Using PBEsol in VASP 6.6.1, I vary the biaxial strain in the (100) plane until the density of states near the Fermi level of Ni3IrSi2Ge2 (Pm) is 0.339 states/eV per atom to within 0.005 states/eV per atom. I can only run the calculations at 0, +1.5, +3 and +4.5 %.

I started at 0 % and got 0.285 states/eV per atom. My starting point was already at the end of the range, and the result there was too low. That leaves only one direction to go, so the next run was +1.5 %, which gave 0.301 states/eV per atom. By a straight line through the last two results, the target lies at about +5.1 %. I ran the nearest setting, +4.5 %, and got 0.385 states/eV per atom. Drawing a straight line through the last two points puts the target near +2.9 %. At +3 %, the nearest available, the result is 0.339 states/eV per atom. This is within tolerance, so the search ends after four runs.

All runs from this entry, in the order I carried them out, are in the table below.

| strain (%) | DOS within 0.2 eV of the Fermi level (states/eV per atom) |
|---|---|
| 0 | 0.285 |
| 1.5 | 0.301 |
| 4.5 | 0.385 |
| 3 | 0.339 |